### Looking through crystals of space group P-6m2 for a crystal with a given mean nearest-neighbour distance

Among 11 crystals of space group P-6m2, we look for a mean nearest-neighbour distance of 1.9919 Å, give or take 0.0300 Å. The candidates are calculated one after another using PET-OMat-S in UPET. For every candidate, the mean atomic mass is already known and listed here.

```
candidate   mean atomic mass (u)
Ti5C2N3                     30.5
Ca2Ag2TeC                   72.6
CdAu2Pt2Ge                 161.5
GaInCo2Cu2                  71.6
Y4Bi2S3                     96.6
AlGaIn2O6                   42.2
Ti6CrGeC4                   38.3
Ga6CuIr                     84.3
ZrHfC2                      73.4
Ni3Si2                      46.4
Al2CO                       20.5
```

Earlier results for crystals of space group P-6m2 show that those with a higher mean atomic mass mostly have a larger mean nearest-neighbour distance. We use this to guide the choice. We start with GaInCo2Cu2, whose mean nearest-neighbour distance comes out as 2.4523 Å. Since the result is above the target, we pick a crystal with a lower mean atomic mass, namely Al2CO (20.5 u). It gives 2.0037 Å. That lies close enough to 1.9919 Å, so this is the crystal the search was meant to find.